Which biaxial strain in the (0001) plane gives Sc2AlGaO6 (P-6m2) the wanted volume per atom?

For Sc2AlGaO6 (P-6m2), the task is to find the biaxial strain in the (0001) plane at which the volume per atom comes to 10.87 Å³, give or take 0.02 Å³. The runs were done with SevenNet-l3i5 in SevenNet 0.13.0. Keep in mind that we can only run the calculations at -3, -2, -1 and 0 %, so the answer has to be one of those settings.

I started at 0 %, which gives 10.97 Å³. The current result is too high, and stretching a crystal usually gives it more volume. Putting those two together, the next setting to try was −2 %. It gave 10.74 Å³. Drawing a straight line through the last two results puts the target at roughly −0.9 %. The closest setting I could use is −1 %, and it gives 10.86 Å³. This is close enough to the target of 10.87 Å³, and the search ends after three runs.

So you can follow the steps, I have put all the runs in a table in the order they were made.

```
strain (%)  volume per atom (Å³)
0                          10.97
−2                         10.74
−1                         10.86
```